Calculations with HSE06@PBE in GPAW 26.7.0 were used to find, among 10 crystals that contain tin, one whose band gap is 2.9 eV, within 0.2 eV. One candidate was calculated at a time. All structures used here had first been relaxed with LDA.

The candidates are listed below together with their mean atomic mass, known from before.

| candidate | structure | mean atomic mass (u) |
|---|---|---|
| Si3Sn | P-4m2 | 51 |
| Si2Ge3Sn | Imm2 | 65 |
| Hf2AgIrSn2 | R3m | 149 |
| K2WSnF12 | Cmmm | 38 |
| Ge5SnN8 | I-4 | 42 |
| GeSnN2 | Ima2 | 55 |
| SnO2 | P3_121 | 50 |
| K2Sn2Se5 | C2/c | 79 |
| Hf3SnO8 | P-4m2 | 65 |
| MgSnO3 | R-3 | 38 |

Among crystals that contain tin, earlier results indicate that the band gap is mostly smaller where the mean atomic mass is higher. This served as a guide in the search. The search was started with Hf2AgIrSn2, which gave 1.0 eV. Too low, so the search moved to a lower mean atomic mass, choosing Si2Ge3Sn at 65 u. It gave 0.8 eV. For Si2Ge3Sn, the result went the wrong way, which shows that the mean atomic mass does not decide everything. The search was continued from there. To bring the result up, K2WSnF12 was taken next, as its mean atomic mass of 38 u is lower. It gave 4.7 eV. From a straight line through the last two results, a mean atomic mass of about 50 u would be needed. SnO2, with 50 u, is the closest of those left and gave 3.0 eV. With this value the target of 2.9 eV is reached within the tolerance, and this crystal was taken as the answer after four runs.